Selecting from crystals that contain lutetium by their band gaps

This section searches 10 crystals that contain lutetium for one with a band gap of 4.038 eV, to within 0.200 eV. Candidates are calculated one at a time with PBE in VASP 6.6.1. The crystal structures used here had been relaxed beforehand with PBEsol.

The known values of the mean atomic mass for the candidates are collected in the following table.

| candidate | structure | mean atomic mass (u) |
|---|---|---|
| LiLu4AlSe8 | F-43m | 98 |
| Lu2O3 | Ia-3 | 80 |
| LaLuY2O6 | Pm | 59 |
| LuTaO4 | Pmn2_1 | 70 |
| LuAlNiRe | F-43m | 112 |
| LuScNi4O8 | C2/m | 42 |
| LuPdGe | P6_3mc | 118 |
| LuCdGe | P6_3mc | 120 |
| LuVIn | Fmm2 | 114 |
| Lu2CdS4 | spinel | 84 |

Earlier results for crystals that contain lutetium indicate that a higher mean atomic mass mostly goes together with a smaller band gap. The choice of candidates was based on this.

The search begins with LuTaO4, for which the calculation gives 4.501 eV. The value exceeds the target, and the search therefore moves to a higher mean atomic mass. For Lu2O3, with a mean atomic mass of 80 u, the result is 4.088 eV. With this result the search is complete: this crystal is the one that was looked for, and it took two runs to find it.